Among 9 crystals that contain magnesium, the workflow searches for one with an effective hole mass of 0.71 mₑ within 0.02 mₑ. The effective hole mass is obtained from rev-vdW-DF2 calculations in CP2K 2026.2, one candidate at a time. For each candidate, the minimum direct gap is already known from previous calculations and is listed below.

| candidate | structure | minimum direct gap (eV) |
|---|---|---|
| Mg2SiSnAs4 | I-4 | 0.79 |
| Mg3ZnSe4 | R-3m | 1.01 |
| Mg3HgSe4 | P-43m | 1.16 |
| Mg3CdSe4 | P-43m | 1.70 |
| BaMg2Sb2 | P-3m1 | 1.25 |
| MgF2 | fluorite | 6.89 |
| Mg3PbSe4 | P-43m | 1.72 |
| CaMg2Sb2 | P-3m1 | 1.26 |
| SrMg2Sb2 | P-3m1 | 1.20 |

For crystals that contain magnesium, earlier results indicate that the effective hole mass is mostly larger where the minimum direct gap is larger. The search uses this to decide which candidate to try. Starting with Mg3ZnSe4, the calculated effective hole mass is 0.58 mₑ. The result is below the target. The search therefore moves to a crystal with a larger minimum direct gap, CaMg2Sb2 (1.26 eV), which gives 0.20 mₑ. Contrary to the rule of thumb, CaMg2Sb2 lies further from the target than the previous candidate. This shows that the minimum direct gap is not the only factor, and the search goes on. Since the value is too low, a candidate with a larger minimum direct gap is chosen next. This is Mg3CdSe4, whose minimum direct gap is 1.70 eV, and its result is 0.38 mₑ. The last result falls short of the target, so Mg3PbSe4 is calculated next, with a larger minimum direct gap of 1.72 eV. It gives 0.71 mₑ. This crystal is the one that was looked for, so the search ends here.